Here we look for a biaxial strain in the (001) plane that brings the band gap of Sr2TiSnO6 (P4mm) to 2.92 eV. The tolerance is 0.01 eV. The runs use PBE in SIESTA 5.4.2. Before these calculations, the structures had been relaxed with LDA. The calculations can be done at 0, +0.75, +1.5 and +2.25 %. No other settings are available.

The first run, at +0.75 %, gives 3.12 eV. We are above the target, but one run gives no direction. The second run, at +1.5 %, gives 3.06 eV.

That step went the right way, but not far enough. The next run is at +2.25 %, further on. It gives 2.92 eV. The search ends here, after three runs, since this result meets the target within the tolerance.